The question addressed here is at which thickness of a hydrogen-capped film with (10-10) faces the minimum direct gap of Ge (P6_3/mmc) reaches 0.672 eV, within 0.050 eV, and it is answered by PBEsol calculations in the unnamed code. Calculations are available only at 3.5, 6.9, 10.4 and 13.8 Å, so the answer can be given only in terms of these settings.

At 6.9 Å, the initial run produces 0.941 eV. With the value too high and only one point available, it is unclear which way the setting should move, so a further run is made at 13.8 Å, where the result is 0.496 eV. Since the target falls between the results at 6.9 Å and 13.8 Å, a setting between them, 10.4 Å, is tried next, giving 0.657 eV. Since this agrees with the target of 0.672 eV within the tolerance, no further runs are needed.

Taken together, the runs of this section appear in the following table in chronological order.

```
thickness (Å)  minimum direct gap (eV)
6.9                              0.941
13.8                             0.496
10.4                             0.657
```